At what biaxial strain in the (0001) plane does the mean nearest-neighbour distance of MgZnSn2O6 (R3) reach 2.0550 Å, within 0.0020 Å? Calculations with PBEsol in Quantum ESPRESSO answer this question. The available runs are limited to -2, -1, 0, +1 and +2 %.

The first run, at 0 %, gives 2.0363 Å.

The value so far is too low. It is known that stretching a crystal usually moves its atoms apart. The next setting is therefore +2 %, on the side this points to. It gives 2.0554 Å.

The result falls within the tolerance around the target. The search is complete after two runs.

Interpolation puts the setting for exactly 2.0550 Å at about +1.96 %.